Screening oxygen-doped crystals for a target maximum gap near the Fermi level

We look among 14 oxygen-doped crystals for one with a maximum gap near the Fermi level of 2.451 eV, within 0.090 eV. Each candidate is calculated separately with PBE in the unnamed plane-wave code.

The table below lists the change in volume per atom for each candidate, taken from earlier calculations.

| candidate | crystal structure | defect | change in volume (%) |
|---|---|---|---|
| ScN | P6_3/mmc | O-doped, cell of 32 atoms | -0.277 |
| Si5GeN8 | Pm | O-doped, cell of 28 atoms | 1.952 |
| AlN | wurtzite | O-doped, cell of 48 atoms | 0.865 |
| C | diamond | O-doped, cell of 54 atoms | 1.358 |
| Sc2GaInN4 | P3m1 | O-doped, cell of 32 atoms | 0.655 |
| Sc5InN6 | P2/m | O-doped, cell of 24 atoms | -0.241 |
| Y2ScInN4 | I-4m2 | O-doped, cell of 32 atoms | -0.070 |
| GaN | zinc blende | O-doped, cell of 32 atoms | 1.417 |
| Pb2BrClF2 | P4mm | O-doped, cell of 24 atoms | 2.130 |
| Sc5In2N7 | C2/m | O-doped, cell of 28 atoms | -0.169 |
| AlGa4InN6 | Cm | O-doped, cell of 36 atoms | 0.940 |
| Sr6AlGaN6 | P-6 | O-doped, cell of 28 atoms | 0.485 |
| YSc4InN6 | C2 | O-doped, cell of 36 atoms | -0.183 |
| ScAlGa2In2N6 | Cm | O-doped, cell of 36 atoms | 0.684 |

Earlier results for oxygen-doped crystals show that those with a larger change in volume per atom mostly have a larger maximum gap near the Fermi level. We use this to decide which candidate to try next.

For O-doped ScN, the first crystal we calculate, the maximum gap near the Fermi level is 0.644 eV. The result is below target, so O-doped C, with a larger change in volume per atom of 1.358 %, is next. It gives 1.238 eV. As the value falls short of the target, the next candidate is chosen with a larger change in volume per atom. This is O-doped Pb2BrClF2 (2.130 %), which yields 2.844 eV. Fitting a straight line to the last two results points to a change in volume per atom of about 1.941 %. The nearest candidate left is O-doped Si5GeN8 with 1.952 %, and we find 2.413 eV. The search ends here, since this is the crystal we wanted.